Matching a desired density among crystals that contain tin

Calculations with MACE-MPA-0 in MACE, one candidate at a time, are used to find which of 11 crystals that contain tin has a density of 4.37 g/cm³, allowing 0.20 g/cm³.

The table below lists the mean atomic mass of each candidate, which is already known.

```
candidate   structure  mean atomic mass (u)
Ti2Ge3SnO9     P4/mmm                 38.42
Si2SnN4            Pm                 32.99
CaLa2SnO6      P2_1/c                 53.26
HfSn3O6        P4/mmm                 63.06
Sc3SnB          Pm-3m                 52.88
Ni4Ag5Sn3        P3m1                 94.19
KAlSn2O6       P4/mmm                 39.95
Mg2Sn3O8         C2/m                 40.98
SiGe2Sn3         P3m1                 88.25
VCo2Sn        Heusler                 71.88
Yb2TiSnO6      P4/mmm                 60.87
```

The choice is guided by a trend seen in earlier results for crystals that contain tin: those with a higher mean atomic mass mostly have a higher density as well.

The calculation begins with KAlSn2O6 and returns 5.06 g/cm³. That is too high, so the next candidate should have a lower mean atomic mass: Si2SnN4, with 32.99 u. It gives 4.41 g/cm³. This is within the tolerance of the target value, so this crystal is the answer.